Here we search for the share of K replaced by Na that gives K3TaNb2O9 (Amm2) a mean nearest-neighbour distance of 2.06 Å, within 0.01 Å, using PBEsol in VASP. Keep in mind that runs can be done at 0, 33.3, 66.7 and 100 % and nowhere in between.

The first run, at 100 %, gives 2.04 Å. The first result, taken at an end of the range, was too low. That leaves settings on one side only, so we go on with 66.7 %, which yields 2.06 Å. This meets the target within the tolerance, and the search ends.